This search covers 14 crystals that contain chlorine. It looks for an electronic permittivity of 4.706, within 0.090. Each run is a PBE calculation in VASP for a single candidate. Earlier calculations give the minimum direct gap for every candidate. The table lists them.

| candidate | structure | minimum direct gap (eV) |
|---|---|---|
| Rb3BrCl2 | P-3m1 | 4.5 |
| SrCaNCl | R3m | 2.1 |
| Cs2HfCl6 | Fm-3m | 4.3 |
| CsNaCl2 | R-3m | 4.6 |
| ZnSnCl6 | R-3 | 1.7 |
| NaCl | CsCl type | 4.5 |
| Cs2TeCl6 | Fm-3m | 2.9 |
| Cs2LiInCl6 | Fm-3m | 2.8 |
| CsRbPtBr3Cl3 | R3m | 1.7 |
| Cs2LiLuCl6 | Fm-3m | 5.4 |
| LiCl | zinc blende | 6.0 |
| Cs2PtCl6 | Fm-3m | 2.0 |
| K2HfCl6 | Fm-3m | 4.1 |
| Cd4P6ICl | C2 | 1.5 |

Earlier results cover crystals that contain chlorine. Within this group, the electronic permittivity is mostly lower when the minimum direct gap is larger. This trend guides the next choice. Cs2LiInCl6 is calculated first. It gives 3.031. The result falls short. The search moves to a smaller minimum direct gap. The candidate is Cd4P6ICl, at 1.5 eV. The result is 9.572. Too high. The next pick is SrCaNCl, whose minimum direct gap is larger, at 2.1 eV. It gives 4.672. The tolerance is met. This crystal is the result of the search.